The goal is a volume per atom of 18.198 Å³ for WSe2 (P6_3/mmc), within 0.080 Å³. We vary the pressure and calculate with PBE+D3(BJ) in GPAW. Calculations are available only at 0, 1.5, 3 and 6 GPa.

The search begins at 0 GPa, with a result of 19.803 Å³. The current result is too high. It is known that pressure lowers the volume per atom. The search therefore moves to 3 GPa, which gives 18.885 Å³. The last two runs suggest, by a straight line, about 5.2 GPa. The closest setting we can use is 6 GPa. It yields 18.249 Å³. This value is close enough to 18.198 Å³. The search is complete after three runs.